# Screening crystals that contain oxygen for a target minimum direct gap

Which of 10 crystals that contain oxygen has a minimum direct gap of 2.1 eV, within 0.1 eV? We calculate the minimum direct gap for one candidate at a time with r2SCAN+rVV10 in the unnamed plane-wave code.

For each candidate, earlier calculations supply the formation energy, shown in the table that follows.

\begin{tabular}{lr}
\hline
candidate & formation energy (eV/atom) \\
\hline
BaCaZr2O6 (Cmmm) & -3.5807 \\
Ca2ZrGeO6 (Amm2) & -2.9765 \\
Ga2Ge2O5 (P-3m1) & -1.2682 \\
ZrO2 (P4\_2/nmc) & -3.7877 \\
Be4S3O (P-43m) & -1.5294 \\
Ba2LaTaO6 (Fm-3m) & -3.4114 \\
MgHfO3 (R3c) & -3.4880 \\
MgHf2ZnO6 (R3) & -3.1681 \\
MgZrGe2O5 (P3m1) & -2.0620 \\
NbPb2BiO6 (Amm2) & -1.8198 \\
\hline
\end{tabular}

Among crystals that contain oxygen, a higher formation energy mostly goes with a smaller minimum direct gap, according to earlier results. The search uses this to choose among the candidates. The search begins with BaCaZr2O6. Its minimum direct gap comes out at 3.9 eV. Too high, so we turn to Ca2ZrGeO6, whose formation energy of -2.9765 eV/atom is higher. It gives 4.1 eV. Contrary to the rule of thumb, Ca2ZrGeO6 lands further from the target, which shows that the formation energy is not the only factor. We continue. To bring the result down toward the target, we choose a higher formation energy: NbPb2BiO6 with -1.8198 eV/atom, giving 2.1 eV. With this result, the crystal matches the target, and the search finishes.